# Adjusting share of Al replaced by B to reach a chosen density in AlN (wurtzite)

Task: find the share of Al replaced by B at which the density of AlN (wurtzite) reached 3.512 g/cm³, within 0.010 g/cm³. Calculations were run with PET-OMAD-S in UPET. Only the settings 0, 25, 50, 75 and 100 % were available for runs.

A first calculation at 75 % gave 3.417 g/cm³. Too low. With only one point the direction was not known, so a second run followed at 50 %, giving 3.373 g/cm³. Since the last step had gone the wrong way, a run on the other side, at 100 %, was made next. It gave 3.507 g/cm³. This result was close enough to the target of 3.512 g/cm³, within the tolerance, and the search was finished.

The runs were as follows, in the order they were done.

```
share replaced (%)  density (g/cm³)
75                            3.417
50                            3.373
100                           3.507
```